This search looks for the thickness of a film with (110) faces that brings the band gap of InAgSe2 (I-42d) to 1.33 eV within 0.05 eV, using VASP with r2SCAN. The settings available for a run are 4.3, 6.4, 8.6 and 10.7 Å, and nothing in between.

To begin, we calculate at 8.6 Å. The result is 1.43 eV. That is too high, and one run does not tell us which way to go, so we try 4.3 Å next. It gives 2.23 eV. We reverse the direction of the search and run at 10.7 Å. There the value is 1.31 eV. Since the value is within the tolerance, the workflow stops at this point.

Here is the full list of runs described above, from first to last.

| thickness (Å) | band gap (eV) |
|---|---|
| 8.6 | 1.43 |
| 4.3 | 2.23 |
| 10.7 | 1.31 |